**Target longitudinal speed of sound within crystals that contain titanium**

Calculations with PBEsol in the unnamed code, one candidate at a time, look for a longitudinal speed of sound of 5.95 km/s within 0.10 km/s among 12 crystals that contain titanium. Known mean atomic mass of each candidate:

\begin{tabular}{lrr}
\hline
candidate & structure & mean atomic mass (u) \\
\hline
TiAlCu2 & P4/mmm & 50.5 \\
HfTiPC & P3m1 & 67.3 \\
TiTa8NbMo2 & P-1 & 148.4 \\
HfTiO4 & Pmc2\_1 & 48.4 \\
TiNbN & P3m1 & 51.6 \\
TiTaGe & P-62m & 100.5 \\
Ti3Cu2W & P4/mmm & 75.8 \\
TiNbSi4 & Amm2 & 42.2 \\
Ti3Rh2Mo & P4/mmm & 74.2 \\
Ti3NbCN3 & P4mm & 36.3 \\
TiVGe2 & Imm2 & 61.0 \\
Ti3Al2Mo3 & R32 & 60.7 \\
\hline
\end{tabular}

Earlier results for crystals that contain titanium show that a higher mean atomic mass mostly goes with a lower longitudinal speed of sound. This guides the choice of candidates.

The first candidate, Ti3NbCN3, gives 9.55 km/s. The value is above the target, so the next candidate has a higher mean atomic mass. This is TiTaGe (100.5 u), which gives 5.35 km/s. Below the target, so a lower mean atomic mass is tried next. Ti3Cu2W, at 75.8 u, gives 5.09 km/s. The result for Ti3Cu2W runs against the rule of thumb, showing that more than mean atomic mass matters. The search continues. Since the target is undershot, the next candidate is TiVGe2, whose mean atomic mass is lower at 61.0 u, and it returns 5.31 km/s. Since the result falls short, the next pick has a lower mean atomic mass: TiAlCu2 at 50.5 u, yielding 5.99 km/s. Match found after five runs: this crystal meets 5.95 km/s within tolerance.